Our aim was to tune the biaxial strain in the (0001) plane until the minimum direct gap of ZrSiC2 (P3m1) came within 0.01 eV of 0.32 eV. All runs were done in VASP with revTPSS. We did not relax the structures in this step. They had already been relaxed with r2SCAN. Our choice was restricted to the settings we could actually run, which were -0.75, 0, +0.75 and +1.5 %.

At -0.75 %, the result is 0.23 eV.

The value from the first run, at the extreme setting, was too low. With only one direction left to go, we moved on to +0.75 %. This run gave 0.41 eV.

A linear estimate based on the last two runs gives about 0.00 %. We ran 0 %, as close to that as possible, and obtained 0.32 eV.

That lies within the tolerance of the target, so no more runs are needed.

Below is a table of all the runs mentioned above, kept in the order in which they were run.

| strain (%) | minimum direct gap (eV) |
|---|---|
| -0.75 | 0.23 |
| 0.75 | 0.41 |
| 0 | 0.32 |